A series of LDA calculations with Quantum ESPRESSO was used to identify the share of Ti replaced by Mo at which the lattice parameter c of HfTiN2 (P-6m2) comes to 5.3549 Å, within 0.0200 Å. Calculations are available only at the following settings: 0, 33.3, 66.7 and 100 %.

The first setting, 33.3 %, gives a value of 5.2935 Å. As the result lies below the target and a single run does not indicate which way to proceed, we tried 0 %, which gives 5.1761 Å. The last step went in the wrong direction, so the next run was made on the other side, at 66.7 %. It gives 5.4127 Å. Between the neighbouring settings 33.3 % and 66.7 %, the computed values enclose the target of 5.3549 Å, yet both lie outside the tolerance. The best available result is therefore that of 66.7 %, 5.4127 Å. On linear interpolation, the target would be reached at approximately 51 %.